### Finding the biaxial strain in the (0001) plane that gives SnSeS (P3m1) a chosen band gap

At what biaxial strain in the (0001) plane does the band gap of SnSeS (P3m1) reach 0.465 eV, to within 0.009 eV? We answer this with calculations using PBE+D3(BJ) in VASP 6.6.1. Calculations can only be run at the following settings: -1.6, -0.8, 0, +0.8 and +1.6 %.

We start at 0 %, which gives 0.388 eV. That value is too low, but a single run does not show in which direction to move. A second run at +0.8 % gives 0.438 eV.

A straight line through the last two runs reaches the target at about +1.23 %. The nearest available setting is +1.6 %, which gives 0.484 eV. Between +0.8 % and +1.6 % the result passes through 0.465 eV, but neither setting gives a value within the tolerance. The nearer one is +1.6 %, with 0.484 eV. On a straight line between the two results, the target would sit at approximately +1.27 %.

All of the runs mentioned in this section are set out in the table below, in order of when they were carried out.

<table>
<tr><th>strain (%)</th><th>band gap (eV)</th></tr>
<tr><td>0</td><td>0.388</td></tr>
<tr><td>0.8</td><td>0.438</td></tr>
<tr><td>1.6</td><td>0.484</td></tr>
</table>